The task is to find, among 11 crystals that contain silicon, a crystal whose band gap is 3.2 eV, within 0.2 eV. Each candidate is calculated in turn with LDA as implemented in GPAW. All structures used here were relaxed beforehand with HSE06. The mean atomic mass of each candidate is already known and is listed below.

| candidate | structure | mean atomic mass (u) |
|---|---|---|
| CuAgHgSiTe4 | I-4 | 113.81 |
| SiO2 | C222_1 | 20.03 |
| Ag2HgSiTeSe3 | Cm | 101.12 |
| ZnSiSbAs | Pc | 72.54 |
| SiO2 | rutile | 20.03 |
| SiO2 | P6_222 | 20.03 |
| MgGa2SiAs4 | Ama2 | 61.44 |
| Zn2SiSnO6 | R3 | 37.35 |
| MgGa2SiAs4 | I-42m | 61.44 |
| Si2SnO6 | C222 | 30.10 |
| Lu2CdSiO6 | R-3 | 58.64 |

Among crystals that contain silicon, a higher mean atomic mass has mostly gone together with a smaller band gap in earlier results, and the choice of candidates is guided by this. The search begins with SiO2 (P6_222). Its band gap is 5.5 eV. Since the result is too high, the next candidate should have a higher mean atomic mass. We choose MgGa2SiAs4 (Ama2), with 61.44 u, and obtain 0.0 eV. A linear estimate from the last two results places the target near a mean atomic mass of 37.35 u. The closest remaining candidate is Zn2SiSnO6 (37.35 u), which yields 2.2 eV. From the last two results, a linear estimate suggests a mean atomic mass of about 26.40 u. We therefore calculate Si2SnO6, whose mean atomic mass of 30.10 u is the closest left, and obtain 3.3 eV. No further crystals need to be examined, since this one meets the target within the tolerance.